Search among crystals of space group P6_3mc for a wanted volume per atom

Calculations with PET-OMat-S+D3(BJ) in UPET 0.3.1 were run one candidate at a time to find which of 13 crystals of space group P6_3mc had a volume per atom of 33.502 Å³, within 0.600 Å³.

For all candidates, the mean atomic mass was available in advance, as listed in the following table.

```
candidate  mean atomic mass (u)
MgI2                         93
CdS                          72
SnSeS                        77
Al3As2P                      44
Ga4SbAs3                     78
ZnS                          49
AlS                          30
In2SeS                       85
MgS                          28
Ga3As2P                      65
SiPbC2                       65
Ga2TeSe                      87
GeSiC2                       31
```

Previous results for crystals of space group P6_3mc pointed to a larger volume per atom in those with a higher mean atomic mass, and this served as the guide for the search.

The first candidate was Al3As2P, whose volume per atom came out at 21.895 Å³. That was too low, so a crystal with a higher mean atomic mass came next: MgI2, whose mean atomic mass was 93 u. It gave 33.514 Å³. With this result close enough to 33.502 Å³, the search among the crystals was complete.